**Setting the effective hole mass of Y2Al5BN8 (P3m1) through the pressure**

The question here is at which pressure the effective hole mass of Y2Al5BN8 (P3m1) reaches 0.834 mₑ, within 0.004 mₑ. I answered it with PBE calculations in GPAW 26.7.0. Keep in mind that we can run it at 0, 3, 6 and 9 GPa, and at no other setting.

The first setting tried was 0 GPa, and it gave 0.917 mₑ. Next comes 3 GPa, with a result of 0.886 mₑ. The reason for this choice is that the first run, at an end of the available settings, gave a value that was too high, which leaves only one side open. Drawing a straight line through the last two results puts the target at roughly 8.0 GPa. The closest setting I could use was 9 GPa, and it gave 0.834 mₑ. This result is close enough to 0.834 mₑ, so no further runs are needed. The search took three runs in total.